Which of 11 point defects in crystals that contain selenium has a change in volume per atom of 0.34 %, within 0.08 %? The change in volume per atom is calculated with optB88-vdW in CP2K 2026.2, one candidate at a time.

Earlier calculations give the distance to the site's neighbours of each candidate, listed below.

| candidate | crystal structure | defect | mean distance to neighbours (Å) |
|---|---|---|---|
| Hf2SeS3 | P3m1 | In-doped, cell of 24 atoms | 2.6427 |
| WMoTe2Se2 | P3m1 | 25% Sb | 2.8767 |
| PtSnSe4 | P2/m | Zr-doped, cell of 24 atoms | 2.7363 |
| TiMoSe4 | P-6m2 | 11.1% Nb | 2.6022 |
| WSeS | P3m1 | 8.33% As | 2.5620 |
| W2TeSe3 | P3m1 | 8.33% Cl | 2.5382 |
| TiPt2SnSe8 | P3m1 | Al-doped, cell of 48 atoms | 2.6024 |
| Pb2SeS | R-3m | Sb-doped, cell of 28 atoms | 3.1460 |
| PtSn2Se5S | P3m1 | As-doped, cell of 36 atoms | 2.5753 |
| GeSb2Te2Se2 | R3m | Cl-doped, cell of 28 atoms | 3.1197 |
| WMoSe4 | P-6m2 | 25% Sb | 2.9000 |

The choice is guided by earlier results for point defects in crystals that contain selenium: in these, a larger distance to the site's neighbours mostly accompanies a larger change in volume per atom.

1. The first candidate is WSeS with 8.33% As, whose change in volume per atom comes out as -0.34 %.
2. As the value is below the target, In-doped Hf2SeS3 is tried next, having a larger distance to the site's neighbours (2.6427 Å). It yields 0.06 %.
3. A straight line through the last two results puts the target at a distance to the site's neighbours of about 2.6992 Å. Of the candidates left, Zr-doped PtSnSe4 comes nearest (2.7363 Å), and it gives 0.29 %.

This matches the target of 0.34 % within the tolerance, so the search is complete.